This experiment searches 9 crystals of two elements for an effective hole mass of 1.21 mₑ, with a tolerance of 0.05 mₑ. The effective hole mass of each candidate is obtained separately with vdW-DF-cx in SIESTA 5.4.2.

The table below lists the band gap of each candidate, taken from earlier calculations.

```
candidate,structure,band gap (eV)
SrO2,I4/mmm,2.8
Ga3Ru,P4_2/mnm,0.4
Ga3Os,P4_2/mnm,0.7
Li3P,P6_3/mmc,0.7
PbS,rock salt,0.4
RbH,rock salt,2.9
MgH2,Pbcn,3.7
AlCl3,C2/m,4.9
SiC,zinc blende,1.3
```

Earlier work on crystals of two elements shows that a larger band gap is mostly found together with a larger effective hole mass, and this is used to direct the search.

The search starts with Li3P, which gives 0.66 mₑ.

The result falls short of the target. The next candidate therefore has a larger band gap: SiC (1.3 eV), which gives 0.50 mₑ.

Against the rule of thumb, SiC lies further from the target than before. The band gap evidently does not decide the matter alone, and the search goes on. Since the value lies below the target, RbH is chosen for its larger band gap of 2.9 eV. Its result is 0.90 mₑ.

Joining the two latest results by a straight line places the target near a band gap of 4.1 eV. MgH2, with 3.7 eV, is the nearest remaining candidate and yields 1.20 mₑ.

This crystal is therefore the one sought, and no further candidates are examined.